A crystal with the wanted c-axis lattice thermal conductivity at 300 K among crystals that contain zinc

Question: which of 10 crystals that contain zinc reaches a c-axis lattice thermal conductivity at 300 K of 10.84 W/(m K), to within 0.70 W/(m K)? Candidates are run one after another with PET-OMat-S+D3(BJ) in UPET 0.3.1. Earlier calculations have already provided the transverse speed of sound for all candidates. They are:

| candidate | transverse speed of sound (km/s) |
|---|---|
| MgZn2Te2Se (I-4m2) | 1.94 |
| Zn3BeSeS3 (R3m) | 2.98 |
| Zn2TeS (P3m1) | 2.10 |
| Zn2BeS3 (P3m1) | 3.23 |
| CsZnAs (P-6m2) | 1.96 |
| ZnSiN2 (R-3m) | 3.99 |
| CsZnP (P-6m2) | 2.15 |
| CsZnSb (P-6m2) | 1.89 |
| Zn3TeS2 (P3m1) | 2.37 |
| Zn2BeS3 (R3m) | 3.25 |

Earlier results for crystals that contain zinc show that those with a higher transverse speed of sound mostly have a higher c-axis lattice thermal conductivity at 300 K. This helps decide which candidate to try next.

We start with CsZnSb, which gives 1.10 W/(m K). Too low. We move to a higher transverse speed of sound and try Zn2BeS3 (P3m1) (3.23 km/s), which gives 19.95 W/(m K). A linear estimate from the last two results points to a transverse speed of sound of about 2.58 km/s. The closest remaining candidate is Zn3TeS2, at 2.37 km/s, and it gives 6.10 W/(m K). That is too low, so next comes a crystal with a higher transverse speed of sound: Zn3BeSeS3, at 2.98 km/s. It gives 18.58 W/(m K). No match this time. For the target (10.84 W/(m K)), the results and the selection rule point to a transverse speed of sound somewhere between 2.37 km/s and 2.98 km/s, and none of the candidates left to try lies there. Closest so far: Zn3TeS2, with 6.10 W/(m K).